## Finding the strain along [110] under uniaxial stress that gives CdTe (zinc blende) a set volume per atom

Goal: a volume per atom of 35.717 Å³ ± 0.030 Å³ for CdTe (zinc blende), by varying the strain along [110] under uniaxial stress. Calculations: PBE, GPAW. The available settings are -2.4, -1.2, 0, +1.2 and +2.4 %, and no others.

Start at 0 %, which gives 35.860 Å³. Because stretching a crystal usually gives it more volume, a value that is too high calls for -2.4 %. Result: 35.535 Å³. Drawing a straight line through the last two results gives roughly -1.1 %. The closest setting, -1.2 %, yields 35.702 Å³. This meets the target: -1.2 % gives 35.702 Å³, after three runs.